## Search for the biaxial strain in the (0001) plane that gives BN (P-6m2) a target minimum direct gap

Target: a minimum direct gap of 3.89 eV for BN (P-6m2), within 0.01 eV, reached by adjusting the biaxial strain in the (0001) plane. Each run is a GFN1-xTB calculation in tblite 0.8.0. The available settings are limited to 0, +1, +2 and +3 %.

First, 0 % is tried, giving 3.97 eV.

An extreme setting was used first and produced a result above the target. Only one side of the range is left to search. +1 % gave 3.89 eV.

The target of 3.89 eV is met within the tolerance. The search is complete after two runs.